At which biaxial strain in its plane does the maximum zone-centre phonon frequency without LO shift of HfIN (single layer) come to 642.84 cm⁻¹, within 2.00 cm⁻¹? The question was answered with PBEsol calculations carried out in VASP. Runs are available at -2, -1, 0, +1 and +2 % and at no other settings, which means the setting in question can only be one of these.

The first run, at +1 %, gives 656.75 cm⁻¹. As the result is too high and the direction of change is not yet known, the next run is placed at -1 %, which yields 638.83 cm⁻¹. With the target enclosed by the runs at -1 % and +1 %, the calculation is repeated at 0 %, in between, yielding 647.66 cm⁻¹. The settings -1 % and 0 % sit next to each other and their results enclose 642.84 cm⁻¹, but both fall outside the tolerance. Of the two, -1 % comes closest, at 638.83 cm⁻¹. A straight line drawn between the results meets the target at roughly -0.5 %.